This search asks which of 13 films that contain gallium reaches a surface energy of 0.966 J/m², with a tolerance of 0.060 J/m². The calculations use SevenNet-l3i5+D3(BJ) in SevenNet and treat the candidates one by one.

Earlier calculations have already provided the mean nearest-neighbour distance for every candidate, as shown in the table below.

```
candidate	crystal structure	film	mean nearest-neighbour distance (Å)
GaAlP2(11-20)	R3m	3.9 Å	2.312
Ga3AlN4(010)	Cm	6.4 Å	1.870
GaInO3(0001)	R-3	14.1 Å	1.999
GaAs(110)	zinc blende	8.0 Å	2.439
Ga2O3(0001)	R-3c	4.5 Å	1.834
AlGaBP3(010)	Imm2	5.4 Å	2.129
GaInAsP(100)	Pmn2_1	4.1 Å	2.406
AlGa3As2P2(010)	Cm	5.9 Å	2.366
GaInSbAs(100)	Pmm2	10.9 Å	2.586
Al2GaP3(010)	Cc	17.5 Å	2.340
Al5GaN6(10-10)	P31m	4.7 Å	1.838
AlGaO3(10-11)	R-3	8.1 Å	1.813
GaInS3(10-10)	R32	3.7 Å	2.375
```

Earlier results for films that contain gallium show that those with a larger mean nearest-neighbour distance mostly have a lower surface energy, and we can use this to guide our choice.

To get started, we calculate GaInS3(10-10) and obtain 0.225 J/m². That falls short of the target, so we move to a smaller mean nearest-neighbour distance and calculate AlGaBP3(010) (2.129 Å). The result is 1.234 J/m². The result is too high. Following our rule, we turn to GaAlP2(11-20), which has a larger mean nearest-neighbour distance of 2.312 Å, and obtain 0.940 J/m². This crystal therefore meets the target of 0.966 J/m² within the tolerance, and the search stops after three runs.